**Finding the pressure that gives GaCuSeO (P3m1) a chosen lattice parameter c**

Using VASP with PBEsol, we search for the pressure giving GaCuSeO (P3m1) a lattice parameter c of 5.73 Å, within 0.01 Å. Runs can only be done at 0, 2.5, 5, 7.5 and 10 GPa.

We start at 0 GPa and obtain 5.89 Å.

Next comes 5 GPa, chosen because pressure usually shortens the lattice parameters and the value so far is too high. This run gives 5.80 Å.

From a straight line through the two latest results, the target should lie near 8.9 GPa. The closest setting, 10 GPa, gives 5.73 Å.

With 5.73 Å at 10 GPa, the target of 5.73 Å is met after three runs.